**Searching crystals of three elements for a target density**

One candidate at a time, PET-MAD-S 1.6 calculations in UPET give the density of 10 crystals of three elements, until one reaches 4.79 g/cm³ within 0.10 g/cm³. The table below gives the known mean atomic mass of every candidate.

```
candidate,structure,mean atomic mass (u)
Ti3TaC4,Pm-3m,47
Ga3InAs4,P-43m,78
Zn4SbAs,P4mm,76
CdSiAs2,P3m1,73
BaSi6N8,Imm2,28
Zn4SeS3,R3m,55
MgZn3O4,Pmc2_1,36
PtSnS4,Imma,74
Si6GeSn,P3m1,45
Ti2AlC,P6_3/mmc,34
```

Among crystals of three elements, a higher mean atomic mass has mostly gone with a higher density in earlier results, and the search uses this.

The calculation for Zn4SbAs, the first candidate, gives 6.73 g/cm³. This is too high, so a crystal with a lower mean atomic mass is next: Si6GeSn, with 45 u. It gives 3.38 g/cm³. Based on a straight line through the last two values, the target lies at a mean atomic mass of approximately 58 u. The closest candidate not yet calculated is Zn4SeS3, at 55 u, and its result is 4.46 g/cm³. The result is below the target. We turn to CdSiAs2, whose mean atomic mass is higher at 73 u, and obtain 4.84 g/cm³. This result lies within the tolerance, which identifies the crystal being searched for.